**Searching crystals of space group Cmmm for a chosen shear modulus**

We search among 12 crystals of space group Cmmm for one with a shear modulus of 28.7 GPa within 4.0 GPa, computing one candidate after the other with PBE in VASP 6.6.1. Earlier calculations give the volume per atom of each candidate, as the following table lists.

```json
[
  {"candidate": "Sr3CaSe4", "volume per atom (Å³)": 30.1},
  {"candidate": "TaNb", "volume per atom (Å³)": 18.2},
  {"candidate": "MnSiO4", "volume per atom (Å³)": 8.8},
  {"candidate": "NbSi", "volume per atom (Å³)": 15.9},
  {"candidate": "MnSnO4", "volume per atom (Å³)": 11.1},
  {"candidate": "IrWO4", "volume per atom (Å³)": 11.3},
  {"candidate": "Mg3ZnO4", "volume per atom (Å³)": 9.7},
  {"candidate": "ScTaN2O", "volume per atom (Å³)": 16.6},
  {"candidate": "HfSi2SnO8", "volume per atom (Å³)": 10.3},
  {"candidate": "MnGeO4", "volume per atom (Å³)": 9.6},
  {"candidate": "LiFeF4", "volume per atom (Å³)": 11.4},
  {"candidate": "Ir2RuWO8", "volume per atom (Å³)": 11.1}
]
```

Earlier results for crystals of space group Cmmm show that those with a larger volume per atom mostly have a lower shear modulus. We use this to guide the choice.

The search begins with IrWO4 and obtains 92.4 GPa. Since the value is too high, we choose TaNb, with a larger volume per atom of 18.2 Å³, and obtain 49.9 GPa. Too high, so we turn to a larger volume per atom and pick Sr3CaSe4 (30.1 Å³). The result is 28.1 GPa. With this the target 28.7 GPa is reached, and this crystal is our answer. The search uses three runs.